Using vdW-DF-cx in VASP 6.6.1, we calculated the minimum direct gap for one candidate at a time in order to find which of 12 crystals that contain lead reaches 2.9 eV within 0.1 eV. The crystal structures used in these calculations had previously been relaxed with PBEsol. The mean atomic mass, which is already known for every candidate, is listed below.

| candidate | mean atomic mass (u) |
|---|---|
| CaZr3Pb2O9 (P4mm) | 58 |
| HfTiPb2O6 (P4/mmm) | 74 |
| Zr2SiPbO8 (I-4m2) | 45 |
| CdPbSe2 (P3m1) | 119 |
| CdPbS2 (P3m1) | 96 |
| CaPbSb4O12 (P-31m) | 51 |
| HfPbO3 (cubic perovskite) | 87 |
| CdPbTe2 (P3m1) | 144 |
| CaZr2PbO6 (P4/mmm) | 53 |
| ZnPbSe2 (R3m) | 108 |
| PbTe (rock salt) | 167 |
| CaTi2PbO6 (P4/mmm) | 44 |

Earlier data for crystals that contain lead suggest that the mean atomic mass and the minimum direct gap vary in opposite directions: where the mean atomic mass is higher, the minimum direct gap is mostly smaller. The choice of candidates followed this pattern. We began with HfPbO3, for which the minimum direct gap was calculated to be 2.4 eV. To raise the value, a candidate with a lower mean atomic mass was selected. CaZr2PbO6, with 53 u, gave 2.9 eV. As the value lies within the tolerance, this is the crystal sought, found after two runs.